Objective: the pressure at which Nb4Se3S (P-6m2) has a lattice parameter c of 3.3576 Å, to within 0.0030 Å. Method: HSE12s+SOC as implemented in the unnamed plane-wave code. Calculations are available only at the following settings: 0, 5, 10 and 15 GPa.

The first setting, 0 GPa, yields 3.4148 Å. The current value is too high. Since pressure usually shortens the lattice parameters, the next run uses 5 GPa and gives 3.3928 Å. Taking the last two results as linear gives about 13.0 GPa for the target. The nearest available setting is 15 GPa, with 3.3579 Å. This agrees with the target within the tolerance. The search ends after three runs.